At what biaxial strain in its plane does the minimum direct gap of WMoO6 (single layer) come to 2.567 eV, within 0.020 eV? To find out, we ran PBE calculations in VASP at several settings. The settings open to us are -1.5, -0.75, 0, +0.75 and +1.5 %, and no runs are possible in between.

Starting from 0 %, the result is 2.377 eV. Because the result is too low and the trend is not yet known, a second calculation follows at +1.5 %, with 2.553 eV. With that, the result sits within the tolerance of the target, and the search closes after two runs.